## Finding the biaxial strain in the (0001) plane at which CoNi3Si4 (R3) reaches a given mean nearest-neighbour distance

We searched for the biaxial strain in the (0001) plane that brings the mean nearest-neighbour distance of CoNi3Si4 (R3) to 2.338 Å within 0.001 Å, using PET-OMAD-S in UPET. No setting other than -3, -1.5, 0, +1.5 and +3 % can be run.

First result: 2.306 Å, at −3 %. Because stretching a crystal usually moves its atoms apart, a result that is too low points to −1.5 %. That run gives 2.318 Å.

A straight line through the last two runs reaches the target near +1.0 %. The nearest available setting, +1.5 %, gives 2.338 Å. That matches 2.338 Å within tolerance, so the search stops here, after three runs.

The table lists every run above in order.

```
strain (%)  mean nearest-neighbour distance (Å)
−3                                        2.306
−1.5                                      2.318
1.5                                       2.338
```